# Finding the pressure that gives SnGeSiC (Pmm2) a target density

At which pressure does the density of SnGeSiC (Pmm2) reach 5.24 g/cm³, within 0.04 g/cm³? Calculations with PBEsol in SIESTA answer this. Calculations can be run at 0, 5, 10 and 15 GPa and at no other settings.

Run 1 at 10 GPa: 5.79 g/cm³. With the value too high, the search moves toward 0 GPa because pressure raises the density. That run gives 5.25 g/cm³. With this result inside the tolerance, the search for 5.24 g/cm³ is complete.